We want to find the biaxial strain in the (110) plane at which GeO2 (rutile) has a band gap of 2.778 eV, to within 0.030 eV, using HSE06@PBE calculations in GPAW 26.7.0. These calculations start from structures previously relaxed with PBE. Calculations are available only at the following settings: 0, +0.75, +1.5 and +2.25 %.

The search opens with a run at 0 %, which gives 2.963 eV.
Starting at the limit of the range, the first run gave too high a value. The remaining settings all lie on one side of it. Of these, +1.5 % comes next. Its run gives 2.562 eV.
A linear estimate from the last two points puts the target near +0.69 %, so we run at +0.75 %, the closest setting, and obtain 2.760 eV.
With that, the target is met within the tolerance, and the search ends.